This section follows a search for the pressure at which the mean nearest-neighbour distance of Cd2TeS (R3m) equals 2.614 Å within 0.001 Å, using PBEsol in VASP. It is worth keeping in mind that the runs are limited to a fixed set of settings, namely 0, 0.5, 1 and 1.5 GPa.

The first run, at 0 GPa, gives 2.622 Å.

Our current result is too high. We know from physics that pressure usually brings the atoms closer together. This points to 0.5 GPa as the next setting, and the calculation gives 2.614 Å.

This is within the tolerance of the target, so the search ends here.